Selecting a candidate by Fermi velocity from crystals with the half-Heusler structure that contain silicon

To find which of 9 crystals with the half-Heusler structure that contain silicon reaches a Fermi velocity of 2.23 ×10⁵ m/s (within 0.30 ×10⁵ m/s), candidates were run one by one with r2SCAN in GPAW. Below are the candidates with their volume per atom, obtained in earlier calculations.

```
candidate  volume per atom (Å³)
ZnPtSi                     16.4
LiPtSi                     15.5
PtMoSi                     17.1
NiPtSi                     14.5
PdMoSi                     17.2
CoWSi                      14.1
TiCoSi                     14.2
NiMoSi                     14.5
VNiSi                      13.6
```

Earlier results for crystals with the half-Heusler structure that contain silicon show that those with a larger volume per atom mostly have a higher Fermi velocity. This guides the choice of candidates.

Run 1: NiPtSi, with 7.08 ×10⁵ m/s.

That is too high, so a crystal with a smaller volume per atom is next: CoWSi, with a volume per atom of 14.1 Å³. It gives 2.33 ×10⁵ m/s.

This is the crystal the search was looking for, so it ends here.